Finding the biaxial strain in the (001) plane at which AlPbH2O2F3 (P-1) reached a chosen volume per atom

Using CHGNet 0.3.0 in the chgnet package, we searched for the biaxial strain in the (001) plane at which the volume per atom of AlPbH2O2F3 (P-1) came to 11.65 Å³, within 0.03 Å³. The only settings at which runs could be carried out were -2.4, -1.2, 0, +1.2 and +2.4 %.

The first run, at 0 %, gave 11.47 Å³.

At this point the value was too low. From physics, stretching a crystal usually gives it more volume. Following this, +1.2 % was run next and gave 11.64 Å³.

As this was close enough to 11.65 Å³, the search was finished.